The task is to find the strain along [001] under uniaxial stress at which MoTeS (Cm) has a minimum direct gap of 2.05 eV, within 0.01 eV, using PBE0@PBE in GPAW 26.7.0. Relaxation of the crystal structures was done first, with PBE+D3(BJ). Calculations are available only at the following settings: 0, +1.5, +3 and +4.5 %.

The first run, at 0 %, gives 2.12 eV. Because the first setting lay at the limit of the range and the value came out too high, only one side is left to search. The run at +3 % gives 2.01 eV. The last two runs, joined by a straight line, meet the target at about +1.9 %. The run at +1.5 %, the nearest available, gives 2.05 eV. The value falls inside the tolerance around the target, 2.05 eV, and the search ends.

The runs appear in the table below in the order in which they were carried out.

```
strain (%)	minimum direct gap (eV)
0	2.12
3	2.01
1.5	2.05
```